To find a crystal among 15 crystals that contain titanium with an elastic constant C11 of 448.3 GPa (within 10.0 GPa), candidates were calculated one after another at the PET-OMat-S level using UPET. For each candidate, the table below gives the volume per atom obtained in earlier calculations.

<table>
<tr><th>candidate</th><th>structure</th><th>volume per atom (Å³)</th></tr>
<tr><td>TiRu</td><td>CsCl type</td><td>14.620</td></tr>
<tr><td>TiW2CN2</td><td>P-6m2</td><td>10.260</td></tr>
<tr><td>TiMo3</td><td>Pm-3n</td><td>16.031</td></tr>
<tr><td>ZrHfTiN3</td><td>I4mm</td><td>11.286</td></tr>
<tr><td>TiTaCoRu</td><td>P4mm</td><td>14.653</td></tr>
<tr><td>TiVMnRu</td><td>P4mm</td><td>13.281</td></tr>
<tr><td>TiTaRu2</td><td>Heusler</td><td>15.288</td></tr>
<tr><td>TiTaRhRu</td><td>P4mm</td><td>15.390</td></tr>
<tr><td>Ti2RuMo</td><td>Heusler</td><td>15.186</td></tr>
<tr><td>Ti2NbC2N</td><td>I4mm</td><td>10.492</td></tr>
<tr><td>Ti2VSiC4</td><td>P3m1</td><td>12.118</td></tr>
<tr><td>Hf2TiCN2</td><td>P-3m1</td><td>11.315</td></tr>
<tr><td>Ti2CuIr</td><td>P4/mmm</td><td>14.723</td></tr>
<tr><td>TiPt</td><td>CsCl type</td><td>16.023</td></tr>
<tr><td>Ti2VN3</td><td>I4/mmm</td><td>9.360</td></tr>
</table>

Earlier results for crystals that contain titanium show that those with a larger volume per atom mostly have a lower elastic constant C11. This guides the choice among the candidates.

We began with TiTaRu2, whose elastic constant C11 comes out as 308.7 GPa. With the result below the target, we turned to Ti2VSiC4, whose volume per atom of 12.118 Å³ is smaller, and found 278.1 GPa. Contrary to the rule of thumb, the result for Ti2VSiC4 moved away from the target, which shows that the volume per atom alone does not determine the outcome. Being too low, this led us to a candidate with a smaller volume per atom, namely TiW2CN2 (10.260 Å³), for which the calculation gives 652.9 GPa. A linear estimate from the last two results places the target near a volume per atom of 11.274 Å³. The closest remaining candidate is ZrHfTiN3, with 11.286 Å³. It gives 449.2 GPa. With this result, the search has found the crystal it was looking for, after four runs.